**Dependence of the volume per atom of In2Ni3PBr (R3m) on biaxial strain in the (0001) plane**

The aim was to find the biaxial strain in the (0001) plane that brings the volume per atom of In2Ni3PBr (R3m) to 17.40 Å³, within 0.04 Å³. The calculations used PET-OMat-S in UPET 0.3.1. Runs can be performed at -2, -1, 0, +1 and +2 %, and at no other setting.

We started at 0 % and obtained 17.19 Å³. So far the result is too low. It is known that stretching a crystal usually gives it more volume. The search therefore moves to +1 %. There the value is 17.41 Å³. This meets the tolerance. In total, the search required two runs. Interpolating between the runs, exactly 17.40 Å³ would be reached at about +0.95 %.